At what biaxial strain in its plane does ReMo2Se3S3 (single layer) reach a mean nearest-neighbour distance of 2.429 Å, within 0.001 Å? I worked it out with MACE-MPA-0 calculations in MACE 0.3.16. I can only run the calculations at -2, -1, 0, +1 and +2 %, so the answer has to come from one of those settings.

I started at 0 % and got 2.441 Å. So far the value is too high. We know that stretching a crystal usually moves its atoms apart, so the next setting I tried was -2 %. It gave 2.428 Å. That meets the target within the tolerance, after two runs. I'd expect exactly 2.429 Å at around -1.85 %, interpolating between the runs.